Calculations with PBE in SIESTA 5.4.2, one candidate at a time, look for an effective hole mass of 1.84 mₑ within 0.07 mₑ among 11 crystals that contain scandium. Known minimum direct gaps of the candidates, taken from earlier calculations, are listed below.

```
candidate          minimum direct gap (eV)
CaSc2SnO6 (R-3)                       3.69
ScNbO4 (Cmmm)                         2.08
LuScTa2O8 (I-4)                       4.05
ScAlInN3 (P2_1)                       2.64
Sc2AlN3 (Immm)                        1.62
Y2ScInN4 (R3m)                        1.52
Sc2Al3InN6 (Amm2)                     0.89
LuYSc2O6 (P4/mmm)                     2.54
YSc6InN8 (C2/m)                       0.41
ScZn2Al3O8 (R-3m)                     3.53
LuScO3 (P3m1)                         3.89
```

Previous results for crystals that contain scandium mostly pair a larger minimum direct gap with a larger effective hole mass, and candidates are chosen accordingly.

1. For Y2ScInN4, the first candidate, effective hole mass is 0.44 mₑ.
2. Since the result falls short, the next pick has a larger minimum direct gap: ScZn2Al3O8 at 3.53 eV, yielding 1.39 mₑ.
3. Since the target is undershot, the next candidate is LuScO3, whose minimum direct gap is larger at 3.89 eV, and it returns 0.85 mₑ.
4. Against the rule of thumb, the result for LuScO3 moved away from the target. Minimum direct gap alone does not decide it. Search continues. Since the target is undershot, the next candidate is LuScTa2O8, whose minimum direct gap is larger at 4.05 eV, and it returns 1.88 mₑ.

This crystal is the one looked for, and the search ends here.